**Finding the strain along [11-20] under uniaxial stress that gives Al2GaInO6 (R3) a wanted mean nearest-neighbour distance**

The task is to find the strain along [11-20] under uniaxial stress at which the mean nearest-neighbour distance of Al2GaInO6 (R3) reaches 1.913 Å, within 0.001 Å. We answer it with PBEsol calculations in VASP. Here the available settings are -3, -1.5, 0, +1.5 and +3 %, and results exist for no others.

We begin at 0 % and obtain 1.911 Å. As the value we have is too low, we use the fact that stretching a crystal usually moves its atoms apart to decide where to go next. This points to +3 %, for which the calculation gives 1.916 Å. Drawing a straight line through the last two results, we expect the target near +1.2 %. We therefore run at +1.5 %, the closest available setting, and obtain 1.913 Å. This is within the tolerance, so the search ends here after three runs.

In order of execution, the runs just described are summarised below.

| strain (%) | mean nearest-neighbour distance (Å) |
|---|---|
| 0 | 1.911 |
| 3 | 1.916 |
| 1.5 | 1.913 |